# Solution: a crystal among crystals that contain boron with a set density

Which of 15 crystals that contain boron has a density of 4.90 g/cm³, within 0.20 g/cm³? The density is calculated with PBEsol in VASP 6.6.1, one candidate at a time. For all candidates, the mean atomic mass is known in advance:

```
candidate,mean atomic mass (u)
MnFe2CoB4 (Pm),33.60
In3BAs4 (Amm2),81.87
Fe2NiPdB4 (Pm),40.01
Ca3BPO3 (P6_3/mmc),26.25
GaB3Sb4 (P-43m),73.65
YGaBN3 (P3m1),35.24
HfTiB2 (Pmc2_1),61.99
AlBN2 (C2),16.45
Ga2BP3 (I-4m2),40.53
Y2GaBP4 (Pm),47.78
BAsO4 (I-4),24.95
Al3Ga2B3N8 (Pm),22.80
AlGa2BAs4 (R3m),59.62
LaB3C3 (R3m),29.62
LuRuB (P-62m),95.62
```

The choice is guided by earlier results for crystals that contain boron, in which a higher mean atomic mass mostly comes with a higher density. For the first candidate, MnFe2CoB4, the calculation gives 7.17 g/cm³. This is too high, so the next candidate should have a lower mean atomic mass: AlBN2, with 16.45 u. It gives 3.07 g/cm³. A straight line through the last two results puts the target at a mean atomic mass of about 24.10 u. Among the remaining candidates, BAsO4 comes nearest, with 24.95 u, and gives 3.57 g/cm³. The value falls short of the target, which points to a crystal with a higher mean atomic mass. LaB3C3 has 29.62 u, and its calculation gives 5.02 g/cm³. This is the crystal we were looking for, so the search ends here.